This entry determines the biaxial strain in the (100) plane at which ZnCu2GeS4 (Ama2) attains a mean nearest-neighbour distance of 2.2559 Å, within a tolerance of 0.0006 Å. The calculations use PBEsol and were run in VASP 6.6.1. Only the settings -1.5, -0.75, 0, +0.75 and +1.5 % are accessible to calculation.

The first run, at 0 %, gives 2.2527 Å. At this stage the result is too low. It is known that stretching a crystal usually moves its atoms apart, and the search therefore moves to +1.5 %, where the value is 2.2591 Å. A linear estimate from the last two results places the target near +0.75 %. The run is therefore made at +0.75 %, the closest setting available, and yields 2.2561 Å. This value lies within the tolerance, so no further runs are needed.

A complete list of the runs, arranged in the order in which they were made, is given below.

```
strain (%)  mean nearest-neighbour distance (Å)
0                                        2.2527
1.5                                      2.2591
0.75                                     2.2561
```